Finding the biaxial strain in the (100) plane that gives TiNbGe2 (Amm2) its target Fermi velocity

We look for the biaxial strain in the (100) plane that gives TiNbGe2 (Amm2) a Fermi velocity of 5.3 ×10⁵ m/s, to within 0.1 ×10⁵ m/s, using PBEsol in the unnamed plane-wave code. The setup allows runs at -0.75, 0, +0.75 and +1.5 % and at no other settings.

We start at −0.75 % and get 5.9 ×10⁵ m/s. Since the first run already uses an extreme setting and its value is too high, the search can only move one way. +0.75 % is next and gives 5.2 ×10⁵ m/s. This is within the tolerance, so the search stops here. For exactly 5.3 ×10⁵ m/s, interpolation between runs suggests about +0.536 %.